We calculate the density of states near the Fermi level of 11 crystals that contain tantalum one after the other with PBEsol in CP2K, until a value lies within 0.010 states/eV per atom of 0.299 states/eV per atom. Before the property calculations, each structure was relaxed with r2SCAN.

Already available is the mean atomic mass of every candidate, as shown below.

```
candidate   structure  mean atomic mass (u)
TaW2C            R-3m                   140
TiTaC2         P4/mmm                    63
TaAl3Ru2         P4mm                    77
Ti2Ta            Cmcm                    92
Ta3Al5           Pmmm                    85
TiTa2Cr2C5     I4/mmm                    57
TaW2Ge6          C222                   109
Ta2CN        I4_1/amd                    97
ZrTa2W2C5        Imm2                    88
TiTaVSi6           P2                    50
TiTaCN         P4/mmm                    64
```

Earlier results show a trend for crystals that contain tantalum. Those whose mean atomic mass is higher mostly have a higher density of states near the Fermi level, and this guides the selection.

Candidate 1, ZrTa2W2C5, yields 0.402 states/eV per atom. Since the value is above the target, the next candidate has a lower mean atomic mass: TaAl3Ru2 at 77 u, giving 0.354 states/eV per atom. A linear estimate from the last two results points to a mean atomic mass near 64 u. The closest remaining candidate is TiTaCN, at 64 u, with 0.345 states/eV per atom. Above target, so the search moves to TiTaC2, with a lower mean atomic mass (63 u), and obtains 0.298 states/eV per atom. This crystal meets the target of 0.299 states/eV per atom, and the search stops here.